At which pressure does the mean nearest-neighbour distance of Si3GeO8 (Immm) come to 1.7869 Å, within 0.0004 Å? To answer this, MACE-MPA-0 calculations are run in MACE 0.3.16 at several settings. Only the settings 0, 2, 4, 6 and 8 GPa can be computed.

The search starts at 0 GPa, where the result is 1.7892 Å. The next setting follows from the fact that pressure usually brings the atoms closer together. Since the value so far is too high, the run is made at 2 GPa, and the result is 1.7870 Å. The run at 2 GPa gives 1.7870 Å, which meets the target of 1.7869 Å. The search took two runs.